For Ti2WGe6 (C222), we look for the share of Ge replaced by Si that brings the lattice parameter c to 6.5186 Å, allowing a tolerance of 0.0100 Å. Each run is an r2SCAN calculation in VASP. We are restricted here to a fixed set of settings, namely 0, 33.3, 50, 83.3 and 100 %.

We begin at 0 %, which gives 6.7060 Å. Too high at the first, end-of-range setting. That leaves settings on one side only. The next, 33.3 %, gives 6.6249 Å. A linear estimate from the last two runs points to about 77 %. The nearest setting we can use is 83.3 %, and it gives 6.5139 Å. This value is close enough to the target, so the search is finished.